Which of 9 crystals that contain arsenic has a mean nearest-neighbour distance of 2.777 Å, within 0.010 Å? We calculate the mean nearest-neighbour distance one candidate at a time with SevenNet-0 in SevenNet. Here are the candidates together with their known mean atomic mass.

```
candidate          mean atomic mass (u)
CaIn2AsP (P6_3mc)                    75
Al2In3As4P (Imm2)                    73
GaAlAs2 (P-4m2)                      62
Al4AsP3 (P-43m)                      34
Mg4CuAs3 (P-6m2)                     48
In5Sb3As2 (I-4m2)                   109
Al3Ga2BiAs4 (R3m)                    73
Al2InAs2P (I-4m2)                    58
Ga5Sb2As3 (R3m)                      82
```

Among crystals that contain arsenic, a higher mean atomic mass has mostly gone with a larger mean nearest-neighbour distance in earlier results, which helps us decide what to try.

1. The search begins with Al4AsP3, which gives 2.396 Å.
2. That is too low, so the next candidate should have a higher mean atomic mass: In5Sb3As2, with 109 u. It gives 2.772 Å.

That lies close enough to 2.777 Å, so this is the crystal the search was meant to find.